**Finding the biaxial strain in the (001) plane that gives Ga4BiSb3 (P-43m) a target volume per atom**

The study seeks the biaxial strain in the (001) plane at which Ga4BiSb3 (P-43m) has a volume per atom of 31.21 Å³, within 0.05 Å³. We run PBE in VASP to find it. Runs are available at 0, +0.8, +1.6 and +2.4 % and at no other setting.

At +2.4 %, the first calculation yields 31.65 Å³.

With the value too high, the study turns to the side that the physics favours, because stretching a crystal usually gives it more volume. It runs +1.6 % and obtains 31.38 Å³.

Drawing a straight line through the last two results places the target near +1.10 %. We take +0.8 %, the nearest setting we can use, and obtain 31.12 Å³.

Between +0.8 % and +1.6 %, two adjacent settings, the result passes through 31.21 Å³. Neither setting comes within the tolerance, and the search ends here. +0.8 % lies closest with 31.12 Å³. A straight line through both results meets the target at about +1.08 %.